# Working out the biaxial strain in the (001) plane needed for a given mean nearest-neighbour distance in Cs2ZnS2 (Ibam)

We wanted to find the biaxial strain in the (001) plane at which Cs2ZnS2 (Ibam) had a mean nearest-neighbour distance of 2.754 Å, give or take 0.001 Å. For that we ran LDA in GPAW. Only the settings 0, +1.5, +3 and +4.5 % are admissible for the calculations.

We opened with a run at 0 %. It returned 2.761 Å.

That first run, at the outermost setting, gave a value that was too high. Nothing lay past it, so we went the other way to +1.5 %, and the result was 2.757 Å.

Joining the last two results with a straight line pointed to about +2.6 % for the target. The run at +3 %, the nearest available setting, gave 2.754 Å.

That fell inside the tolerance, and we were done after three runs.